**Crystals of three elements: selection of a candidate by band gap**

The task is to identify which of 10 crystals of three elements has a band gap of 1.2 eV, within 0.1 eV. The band gap is calculated with PBE in FLEUR, one candidate at a time. The geometries were taken from an earlier relaxation with PBEsol. For all candidates, the mean atomic mass is available in advance, as shown below.

| candidate | mean atomic mass (u) |
|---|---|
| V2CrFe (P4/mmm) | 52 |
| PdPtSi (P-62m) | 110 |
| ZrTiO4 (Cmmm) | 34 |
| ZnSnO3 (R32) | 46 |
| Tl3SbS3 (R3m) | 119 |
| MgGa2O4 (spinel) | 33 |
| AlBN2 (Pmc2_1) | 16 |
| SrTaO3 (cubic perovskite) | 63 |
| TaW2Mo3 (Pm) | 139 |
| Ba3GeSe4 (Pm-3m) | 100 |

In earlier results for crystals of three elements, the crystals with a higher mean atomic mass mostly have a smaller band gap. The search makes use of this.

Starting with ZrTiO4, one obtains a band gap of 2.2 eV. The value is above the target. A higher mean atomic mass is therefore sought, and SrTaO3 (63 u) is calculated next, giving 0.0 eV. A linear estimate from the two latest results gives a mean atomic mass of approximately 47 u. Of the candidates not yet calculated, ZnSnO3 lies nearest at 46 u, and it yields 1.2 eV. This crystal therefore meets the target of 1.2 eV, and the search concludes after three runs.